Finding the biaxial strain in the (100) plane that gives GeO2 (rutile) a chosen basal-plane lattice thermal conductivity at 300 K

The aim is to find the biaxial strain in the (100) plane at which GeO2 (rutile) has a basal-plane lattice thermal conductivity at 300 K of 35.33 W/(m K), to within 0.20 W/(m K). Each trial setting is calculated with PET-OMAD-S using UPET. Runs are available at -0.75, 0, +0.75 and +1.5 % and at no other settings.

We begin at 0 % and obtain 33.35 W/(m K). The result is lower than wanted. Which way to move is not yet known from one run, so the next calculation is at -0.75 %. It gives 35.20 W/(m K). With this result inside the tolerance, we stop after two runs.